**Locating the biaxial strain in the (0001) plane that yields a desired density for Si5SnPbC5 (P3m1)**

For Si5SnPbC5 (P3m1), we vary the biaxial strain in the (0001) plane until the density matches 5.222 g/cm³ to within 0.010 g/cm³, calculated with rev-vdW-DF2 in VASP 6.6.1. Runs can be carried out only at -0.8, 0, +0.8 and +1.6 %, with no intermediate settings.

The first run, at 0 %, gives 5.327 g/cm³.

+1.6 % is chosen next because the value is too high and stretching a crystal usually lowers its density. This run gives 5.176 g/cm³.

Linear estimation from the two latest runs gives about +1.11 %. The nearest available setting is +0.8 %, which returns 5.249 g/cm³.

Neither +0.8 % nor +1.6 %, which are neighbours in the set of available settings, reaches the target of 5.222 g/cm³ within the tolerance, although their results lie on opposite sides of it. +0.8 % gives the closest value, 5.249 g/cm³. A linear estimate places the target at roughly +1.10 %.